At which strain along [001] under uniaxial stress does the density of WB (I4_1/amd) reach 15.713 g/cm³, within 0.010 g/cm³? Calculations with PET-OMAD-S in UPET answer this. The possible settings are -4.5, -3, -1.5 and 0 %, and no others.

At −4.5 %, the starting value is 15.989 g/cm³. So far the result is too high, and stretching a crystal usually lowers its density. The search therefore moves to −1.5 %, with 15.811 g/cm³. A straight line through the last two runs reaches the target near +0.2 %. The nearest available setting, 0 %, gives 15.715 g/cm³. This lies close enough to the target of 15.713 g/cm³, and the search is complete after three runs.